This memo describes a search for the biaxial strain in the (0001) plane at which GaInTeSe (R3m) has a volume per atom of 30.05 Å³, within 0.03 Å³. Each run is a calculation with PBE+D4 in CP2K. Runs are possible at 0, +0.5, +1 and +1.5 % and at no other setting.

The first run, at +0.5 %, gives 29.64 Å³.

With the result too low, the choice of the next setting follows from the fact that stretching a crystal usually gives it more volume. Running +1 % gives 29.85 Å³.

Drawing a straight line through the last two results gives about +1.48 % for the target. The closest setting that can be run is +1.5 %. It gives 30.05 Å³.

The value falls within the tolerance of the target, which completes the search in three runs.